**Electron affinity across films with (010) faces and the search for a target value**

The task is to pick out, from 16 films with (010) faces, a crystal whose electron affinity is 3.91 eV within 0.07 eV. Each candidate is calculated in turn with RPBE, using VASP 6.6.1. Before these calculations, the structures had been relaxed with PBE.

Here is the band gap of each candidate, as known from earlier calculations:

```
candidate             crystal structure                    film  band gap (eV)
ZnCdHgTe3(010)                        –  9 Å, Te at the surface            1.1
ZrHfO4(010)                          Pc                  10.6 Å            4.1
Zn2Cd2Hg2Te3Se3(010)                  –  9 Å, Se at the surface            0.9
TiO2(010)                          Pnma                   5.7 Å            3.4
Si3Ge(010)                       P2_1/m         5.8 Å, H-capped            2.1
Sc4AlInN6(010)                     Cmmm                   6.7 Å            1.0
ZnCd2Se2S(010)                       Cm                   8.4 Å            1.7
Ge2BiSbTe5(010)                      Cm                  12.3 Å            0.7
AlIn2AsP2(010)                     Imm2                  12.4 Å            1.3
GaIn4As5(010)                      Imm2                  10.8 Å            0.6
AlInCu2O4(010)                     C2/m                   7.7 Å            0.3
Na2Bi2TeS3(010)                      Cm                  10.4 Å            1.0
Pb5SeS4(010)                       C2/m                   8.6 Å            1.4
SiGe2C3(010)                         Cm                   9.6 Å            0.2
AlGaInAs3(010)                     Imm2                   6.2 Å            0.3
LiBC5(010)                         Amm2                   7.6 Å            0.7
```

What helps here is that, for films with (010) faces, earlier results show a larger band gap mostly going with a smaller electron affinity. I picked candidates on that basis.

The first candidate was Zn2Cd2Hg2Te3Se3(010), with an electron affinity of 4.40 eV. The value is too high, so the next choice was Pb5SeS4(010), whose band gap is larger at 1.4 eV. It came out at 3.15 eV. A linear estimate from the last two results points to a band gap of about 1.1 eV. I took ZnCdHgTe3(010), the nearest of those left with 1.1 eV, and got 3.92 eV. Since that is close enough to 3.91 eV, this crystal is the one the search was meant to find, and the search ends after three runs.